For SiGe2Sn (Cm), the share of Sn replaced by Pb is varied until the formation energy reaches 0.171 eV/atom within 0.008 eV/atom, with each run calculated by PBEsol in VASP. The choice is limited to 0, 33.3, 66.7 and 100 %, because runs were possible only at these settings.

At 0 %, the first calculation gives 0.060 eV/atom. With the first run at the limit of the range and its value too low, only the settings on the far side were left to try. 33.3 % came next and gave 0.115 eV/atom.

A linear estimate from the last two runs puts the target at about 67 %, so the next run is at 66.7 %, the nearest setting available. It gives 0.169 eV/atom. This meets the target within the tolerance, which ended the search.